A series of r2SCAN+D3(BJ) calculations with VASP was used to identify the number of layers at which the band gap of MgCl2 (CdI2 type) comes to 7.034 eV, within 0.020 eV. Prior to these calculations, the geometries were relaxed with PBE+D3(BJ). Calculations are available only at the following settings: 1, 2, 3 and 4 layers.

The search started at 2 layers with a result of 6.818 eV.

This is too low, and since the direction of change is not yet known, a second run was made at 3 layers. It gives 6.655 eV.

Since the last step increased the deviation, we turned to the other side, at 1 layer, which gives 7.025 eV.

The tolerance is thus satisfied, and the search terminates after three runs.